**The share of S replaced by Se at which HfS2 (CdI2 type) reaches a chosen lattice parameter b**

I looked for the share of S replaced by Se at which HfS2 (CdI2 type) has a lattice parameter b of 3.59 Å, allowing 0.01 Å either way, using LDA in SIESTA 5.4.2. The calculations can only be carried out at 0, 25, 50, 75 and 100 %, so the answer is limited to these settings.

The first run, at 50 %, gave 3.62 Å. This value is too high. As one run does not show which way to go, I tried 0 % next, which gave 3.55 Å.

On a straight line through the two latest runs, the target falls at about 29 %. The run at 25 %, the closest available, gave 3.59 Å. With this result the target is met within the tolerance, after three runs.